Here the search runs over crystals, not settings: 11 crystals of space group R-3, each calculated in turn with LDA in SIESTA, until one has a maximum zone-centre phonon frequency without LO shift of 416.8 cm⁻¹ within 20.0 cm⁻¹. From earlier calculations we already know the volume per atom for each candidate:

| candidate | volume per atom (Å³) |
|---|---|
| AlGaSe3 | 20.575 |
| CdSnO3 | 12.707 |
| CdPbO3 | 13.637 |
| MgHfF6 | 14.953 |
| Zr2TiSe6 | 22.600 |
| TiNb2Se6 | 20.561 |
| CdSiO3 | 10.111 |
| AsTe3H | 23.024 |
| TiW2Se6 | 19.688 |
| Li2TaNbO6 | 10.260 |
| MgSnO3 | 11.172 |

For crystals of space group R-3, earlier results suggest that the maximum zone-centre phonon frequency without LO shift is mostly lower when the volume per atom is larger. We let this guide the search.

Candidate one is MgHfF6, and its maximum zone-centre phonon frequency without LO shift is 707.5 cm⁻¹. Too high. We pick a crystal with a larger volume per atom, AlGaSe3 (20.575 Å³), and get 322.5 cm⁻¹. The last two results give a linear estimate of about 19.198 Å³ for the volume per atom. Of the remaining crystals, TiW2Se6, at 19.688 Å³, is nearest, and it gives 331.8 cm⁻¹. After three runs, we stop. The results and the search rule point to a volume per atom between 14.953 Å³ and 19.688 Å³ for the wanted crystal. No candidate left untried has a value there. The nearest we found was 331.8 cm⁻¹, for TiW2Se6.